## Which biaxial strain in the (0001) plane gives MgCdSn2O6 (R3) the minimum direct gap I wanted

I wanted to find the biaxial strain in the (0001) plane at which MgCdSn2O6 (R3) has a minimum direct gap of 1.84 eV, give or take 0.01 eV, and used PBE in GPAW 26.7.0 to get there. My runs are limited to -2, -1, 0, +1 and +2 %, with nothing in between.

At +2 % the first calculation gives 1.52 eV. A run at one limit of the range gave a value that is too low. The search can only move inward from there. Next comes +1 %, with a result of 1.62 eV. A straight line through the last two runs reaches the target at about −1.2 %. The nearest setting I can use is −1 %, which gives 1.80 eV. Right direction, not far enough. Going on to −2 % gives 1.86 eV. Between the neighbouring settings −2 % and −1 %, the result crosses 1.84 eV, yet both miss the tolerance. The best I have is −2 %, at 1.86 eV. If you draw a straight line between the two, it reaches 1.84 eV at about −1.7 %.

The table below lists all of these runs in the order I ran them.

| strain (%) | minimum direct gap (eV) |
|---|---|
| 2 | 1.52 |
| 1 | 1.62 |
| −1 | 1.80 |
| −2 | 1.86 |